**Which uniaxial strain along z gives WSe2 (P6_3/mmc) the band gap we want**

Take WSe2 (P6_3/mmc). Which uniaxial strain along z gives it a band gap of 0.81 eV, to within 0.01 eV? We'll find out by running PBEsol in the unnamed plane-wave code. Runs are possible at 0, +0.6, +1.2, +1.8, +2.4 and +3 %. That's the full list.

The first run is at +1.8 %, and it gives 0.78 eV.

We're below the target. Which way to move? One run can't say. So we try 0 %, and get 0.67 eV.

The straight line through the last two results reaches the target near +2.29 %. So next is +2.4 %, the closest we have. That gives 0.81 eV.

This one is within the tolerance. So we are finished. It took three runs.

Here are all the runs, in the order we made them.

| strain (%) | band gap (eV) |
|---|---|
| 1.8 | 0.78 |
| 0 | 0.67 |
| 2.4 | 0.81 |